This section asks one question. What biaxial strain in the (001) plane gives Ba3Ti2SnO9 (Cmmm) a mean nearest-neighbour distance of 2.168 Å, within 0.002 Å? Runs with MACE-MPA-0 in MACE settle it. We can compute results at -2, -1, 0, +1 and +2 %, and at no other setting.

At +2 %, the first run yields 2.194 Å. A value that is too high calls for a change of setting. Since stretching a crystal usually moves its atoms apart, the change went toward 0 %. This gave 2.175 Å.

By a linear estimate from the last two runs, the target lies near -0.7 %. The closest setting is -1 %. Its result is 2.164 Å. Between the neighbouring settings -1 % and 0 %, the result passes the target of 2.168 Å. Neither result is within the tolerance. The closest value is 2.164 Å, from -1 %. A straight line between the two points meets the target at about -0.6 %.